### Determination of the biaxial strain in its plane at which PtSe2 (single layer) attains a target minimum direct gap

The aim was to find the biaxial strain in its plane for which the minimum direct gap of PtSe2 (single layer) equals 1.16 eV to within 0.04 eV. To this end, PBEsol calculations were run with Quantum ESPRESSO 7.5. Only the settings 0, +1.2, +2.4 and +4.8 % can be used for the runs.

A first calculation was made at 0 %, yielding 1.55 eV. A value above the target was obtained in the first run, which used a setting at one end of the range. The search is therefore continued on the one remaining side, with +1.2 %. The result is 1.42 eV. The direction of the last step was correct, but a larger change was required. At +2.4 %, 1.30 eV was obtained. A linear estimate from the two most recent runs gives about +3.8 %. Since +4.8 % is the nearest available setting, it was used. The result was 1.08 eV. The search is ended without a suitable setting. For the neighbouring settings +2.4 % and +4.8 %, results on either side of 1.16 eV were obtained, and neither lies within the tolerance. The nearest result, 1.08 eV, was given by +4.8 %. Linear interpolation between the two places the target at about +3.9 %.